Search among crystals of space group Pmmm that contain tin for a set Young's modulus

Question: which of 12 crystals of space group Pmmm that contain tin has a Young's modulus of 113.9 GPa, within 8.0 GPa? The Young's modulus is calculated for one candidate at a time, with SevenNet-0 in SevenNet. The table below gives the volume per atom of the candidates as found in earlier calculations.

```
candidate	volume per atom (Å³)
Si2GeSnO8	9.64
NiAgPd4Sn2	16.39
SnSiO4	10.36
GeSnO4	11.24
Ti2SiSnO8	10.62
CoNiPd4Sn2	15.43
Cu2AuPd6Sn3	16.34
Hf2GeSnO8	11.96
Co2Cu2AgAuSn2	15.53
ZrSiGeSnO8	11.01
Zr2SiSnO8	11.83
NiAuPd4Sn2	16.43
```

Choice of candidate uses a trend from earlier results: among crystals of space group Pmmm that contain tin, those with a larger volume per atom mostly have a lower Young's modulus.

1. First candidate: NiAgPd4Sn2, with a Young's modulus of 85.0 GPa.
2. To bring the value up, Co2Cu2AgAuSn2 is chosen (volume per atom 15.53 Å³, smaller). Result: 67.3 GPa.
3. Contrary to the guide, Co2Cu2AgAuSn2 gives a result further from the target. The search goes on with the volume per atom as a rough pointer only. To bring the value up, CoNiPd4Sn2 is chosen (volume per atom 15.43 Å³, smaller). Result: 111.9 GPa.

It meets the target of 113.9 GPa. This is the crystal sought.